Question: at which biaxial strain in the (001) plane does the density of TiAl (P4/mmm) reach 3.94 g/cm³, within 0.01 g/cm³? Answered by calculations with PBEsol in VASP. The calculations can be done at -1.5, 0, +1.5 and +3 % and at no other settings.

Run 1, at +1.5 %, gives 3.89 g/cm³. Value too low at this point. Because stretching a crystal usually lowers its density, the correction points toward 0 %. Run at 0 %: 3.94 g/cm³. That meets the target 3.94 g/cm³ within tolerance. Search stopped after two runs.